**A crystal with a given maximum zone-centre phonon frequency without LO shift among crystals that contain magnesium**

We search 12 crystals that contain magnesium for a maximum zone-centre phonon frequency without LO shift of 204.81 cm⁻¹, within 20.00 cm⁻¹. Each candidate is calculated in turn with PET-OMat-S in UPET. The following table gives the bulk modulus of every candidate. The values come from earlier calculations.

```
candidate	structure	bulk modulus (GPa)
YMgAuPb	F-43m	66
MgCd2CuS4	P3m1	56
MgFeSe2	Cm	49
Mg3Bi2	P-3m1	39
MgZn4Te4Se	Imm2	42
MgCdHgS3	P3m1	53
Mg3CdTe3Se	P4/mmm	52
Mg2SiSnN4	I-4	141
Mg2Ni4RhRuC2	I4/mmm	183
Mg2MnNi4RhC2	I4/mmm	169
MgAlMo4	C2/m	144
Mg3Ag2S4	P-43m	50
```

Among crystals that contain magnesium, earlier results link a higher bulk modulus to a higher maximum zone-centre phonon frequency without LO shift in most cases. We use this to choose. The first candidate is MgFeSe2. Its maximum zone-centre phonon frequency without LO shift comes out at 291.87 cm⁻¹. The value is above the target, so we pick a lower bulk modulus. Mg3Bi2 has 39 GPa and gives 214.14 cm⁻¹. This meets the target of 204.81 cm⁻¹. The search ends here.